The target is a bulk modulus of 57.2 GPa, with a tolerance of 7.0 GPa. We compute candidates from 13 crystals that contain gallium one after the other, using PBEsol in the unnamed code.

The table below lists the formation energy of each candidate from earlier calculations.

```
candidate            formation energy (eV/atom)
Ga3Sb2As (P3m1)                           -0.14
AlGa3In2P6 (P3m1)                         -0.34
Ga2O3 (R-3c)                              -1.93
Ba2TaGaO6 (Fm-3m)                         -2.84
AlGa3In2N6 (P3m1)                         -0.45
ScGaO3 (P6_3cm)                           -2.79
Al2Ga3Sb4As (Imm2)                        -0.14
AlGaCu2O4 (P2/c)                          -1.74
YGa2 (P6/mmm)                             -0.72
Al10GaInAs12 (Amm2)                       -0.40
Al2Ga3InAs2N4 (P1)                        -0.47
MgGaInTe4 (I-4)                           -0.44
AlGaRu2 (Heusler)                         -0.47
```

Among crystals that contain gallium, a higher formation energy has mostly gone together with a lower bulk modulus in earlier results, and the search makes use of this. Candidate one is Ba2TaGaO6, which yields 169.3 GPa. Too high. Next comes YGa2, with a higher formation energy of -0.72 eV/atom. We obtain 81.2 GPa. This is too high, so we take a crystal with a higher formation energy next: Al10GaInAs12, whose formation energy is -0.40 eV/atom. It gives 70.6 GPa. To lower the result, we pick Ga3Sb2As, whose formation energy is higher at -0.14 eV/atom. The calculation gives 55.8 GPa. This crystal is the one the search looks for, and the search ends after four runs.